At which pressure does the band gap of MoS2 (R3m) reach 0.69 eV, within 0.01 eV? This was determined by PBE+D3(BJ) calculations in VASP. Only the following settings can be computed: 0, 0.5, 1 and 2 GPa.

At 0 GPa, the initial calculation yields 0.77 eV. With the first run at the outermost setting and its value too high, only settings on the opposite side are left to consider. The next run, at 0.5 GPa, gives 0.73 eV. A straight line through the last two runs reaches the target at about 1.00 GPa. The nearest available setting, 1 GPa, gives 0.69 eV. This agrees with the target of 0.69 eV within the tolerance, and the search ends after three runs.